I want to find the pressure at which H3C8N2O2 (P2_1) has a lattice parameter b of 8.260 Å, to within 0.008 Å. The runs use rVV10 in the unnamed plane-wave code. For reference, the settings that can be run are 0, 1.5, 3 and 6 GPa. Values in between cannot be computed directly.

Starting at 0 GPa, the calculation gives 8.413 Å. The value so far is too high. Since pressure usually shortens the lattice parameters, the next run moves to 1.5 GPa, which gives 8.357 Å. Linearly, the last two runs point to about 4.1 GPa. The run at 3 GPa, as close as the settings allow, gives 8.316 Å. From the last two runs, a linear estimate gives 5.0 GPa. The closest setting available is 6 GPa, and it gives 8.255 Å. The result is within the tolerance, so no further runs are needed. The search took four runs in total.